I want to find the strain along [0001] under uniaxial stress at which GaCuO2 (R-3m) has a minimum direct gap of 3.820 eV, to within 0.010 eV. The runs use HSE06 in the unnamed code. All structures had first been relaxed using r2SCAN. For reference, the settings that can be run are -0.8, 0, +0.8 and +1.6 %. Values in between cannot be computed directly.

Starting at +1.6 %, the calculation gives 3.682 eV. The starting point was the extreme setting, and the value it produced was too low. Because no setting lies further out, the remaining candidates are all on one side. Running 0 % gives 3.825 eV.

With this result inside the tolerance, the search is complete after two runs. By interpolation, the value would be exactly 3.820 eV near +0.056 %.